Goal: a maximum zone-centre phonon frequency without LO shift of 432.43 cm⁻¹, within 10.00 cm⁻¹. Candidates: 10 crystals of space group Pmm2. Method: PBEsol in the unnamed plane-wave code, one candidate per run.

Earlier calculations give the volume per atom of each candidate:

```
candidate   volume per atom (Å³)
TiTaMo2Si4                 14.79
ZnBeTeSe                   22.13
ZrSnPb2O6                  14.10
Ti3MoSi4                   14.49
TiTaW2Si4                  14.83
Ti3WSi4                    14.49
TiTaV2Si4                  13.98
Ti3NbSi4                   14.85
BaSrTi2O6                  12.23
BaTi2PbO6                  12.49
```

In crystals of space group Pmm2, volume per atom and maximum zone-centre phonon frequency without LO shift mostly move in opposite directions: a larger volume per atom goes with a lower maximum zone-centre phonon frequency without LO shift. Earlier results show this, and we use it here.

The first candidate is BaSrTi2O6. Its maximum zone-centre phonon frequency without LO shift comes out at 768.25 cm⁻¹. Too high. We move to a larger volume per atom and pick Ti3NbSi4, whose volume per atom is 14.85 Å³. This gives 422.31 cm⁻¹. A straight line through the last two results puts the target at a volume per atom of about 14.77 Å³. Of the remaining candidates, TiTaMo2Si4 comes nearest (14.79 Å³). It gives 421.18 cm⁻¹. For TiTaMo2Si4, the value moved the wrong way. The volume per atom alone does not decide the result. We continue. Since the result is too low, we choose a crystal with a smaller volume per atom. This is Ti3MoSi4, at 14.49 Å³. Its result is 433.51 cm⁻¹. So this is the crystal we were looking for.